Calculations with PBE in VASP are used to find which of 12 crystals of space group P4mm reaches a maximum zone-centre phonon frequency without LO shift of 730 cm⁻¹, within 20 cm⁻¹. We go through the candidates one by one.

We start from values found in earlier calculations. The following table gives the volume per atom for each candidate.

| candidate | volume per atom (Å³) |
|---|---|
| SrTi2SnO6 | 13.4 |
| CaTiO3 | 12.8 |
| BaMg2AsP | 29.5 |
| YSc2InN4 | 12.8 |
| ScAl2GaN4 | 9.7 |
| K2Na2PBr | 31.7 |
| CoNi2Cu | 11.1 |
| YSc2GaN4 | 12.2 |
| FeNiPtMo | 13.6 |
| BaCd2AsP | 30.7 |
| TiAlCoCu | 13.1 |
| YSc2AlN4 | 11.9 |

A trend from earlier results guides the choice. Among crystals of space group P4mm, those whose volume per atom is larger mostly have a maximum zone-centre phonon frequency without LO shift that is lower.

Our first calculation is for YSc2InN4. The maximum zone-centre phonon frequency without LO shift is 590 cm⁻¹.

That is too low, so next we pick a crystal with a smaller volume per atom: ScAl2GaN4, at 9.7 Å³. It gives 731 cm⁻¹.

That is close enough to 730 cm⁻¹, and the search ends with this crystal.